This entry searches 13 crystals that contain gallium for a formation energy of -1.58 eV/atom, within 0.05 eV/atom. Each candidate is calculated in turn with RPA@r2SCAN in VASP 6.6.1. The crystal structures had been relaxed with r2SCAN before these calculations. The table below gives the known mean atomic mass of every candidate.

| candidate | structure | mean atomic mass (u) |
|---|---|---|
| GaSiCN | P3m1 | 30.96 |
| Ti2GaN | R3m | 44.87 |
| GaAlAs2 | R3m | 61.64 |
| GaAlN2 | I-42d | 31.18 |
| Sc3GaN4 | R-3m | 32.58 |
| AgGaS2 | R3m | 60.43 |
| Ga2CuAgO4 | P-6m2 | 46.86 |
| La2AlGaO6 | R-3 | 47.05 |
| AlGaSbP | P3m1 | 62.36 |
| AlGa2As2P | P3m1 | 57.87 |
| GaAgSe2 | P3m1 | 83.88 |
| Ga7In | I4/mmm | 75.36 |
| GaInP2 | P3m1 | 61.62 |

For crystals that contain gallium, the mean atomic mass and the formation energy mostly rise together. Earlier results show this. The choice of the next candidate follows it.

GaAgSe2 is calculated first. It gives -0.39 eV/atom. The result is above the target. The next candidate should have a lower mean atomic mass. GaInP2, at 61.62 u, gives -0.37 eV/atom. GaInP2 did not behave as the rule of thumb expects. Its result went further from the target. So the mean atomic mass alone does not decide. Since the value exceeds the target, a crystal with a lower mean atomic mass is chosen next. This is Ti2GaN, at 44.87 u, which gives -1.19 eV/atom. By a straight line through the last two results, the target lies at a mean atomic mass of about 36.90 u. Among those not yet calculated, Sc3GaN4 is closest, with 32.58 u. Its result is -1.60 eV/atom. This crystal is the match. The search took four runs.